# Finding the pressure that gives TaNbCN (P3m1) the wanted lattice parameter c

The task is to find out at which pressure the lattice parameter c of TaNbCN (P3m1) equals 5.45 Å, within 0.01 Å, using calculations with PBEsol in VASP. One practical point before we go on: calculations can be done only at 0, 2.5, 5 and 7.5 GPa.

Our first run is at 7.5 GPa. It gives 5.41 Å. The current result is too low. We can use what we know, namely that pressure usually shortens the lattice parameters, to pick 2.5 GPa as the next setting. It gives 5.43 Å.

The value moved towards the target but did not reach it, so we continue to 0 GPa and get 5.45 Å. This result is within the tolerance, and we are done after three runs.

Below you will find all of the runs above, listed in the order in which they were done.

| pressure (GPa) | c (Å) |
|---|---|
| 7.5 | 5.41 |
| 2.5 | 5.43 |
| 0 | 5.45 |